To answer at which strain along [001] under uniaxial stress the volume per atom of Ni3IrSi2Ge2 (Pm) reaches 13.503 Å³ within 0.010 Å³, runs with PET-OMat-S in UPET are carried out. Within this work, runs are possible at -2.4, -1.2, 0, +1.2 and +2.4 % and at no other settings.

First, 0 % is tried, giving 13.576 Å³. It is known that stretching a crystal usually gives it more volume. With the present value too high, the next run therefore uses −2.4 %, which yields 13.477 Å³. Choosing −1.2 %, which lies between −2.4 % and 0 %, where the target is bracketed, gives 13.525 Å³. Between the neighbouring settings −2.4 % and −1.2 %, the results bracket the target of 13.503 Å³ without either falling inside the tolerance. The search therefore finds no suitable setting. Closest is −1.2 %, which gives 13.525 Å³, and a straight line between the two results meets the target at about −1.8 %.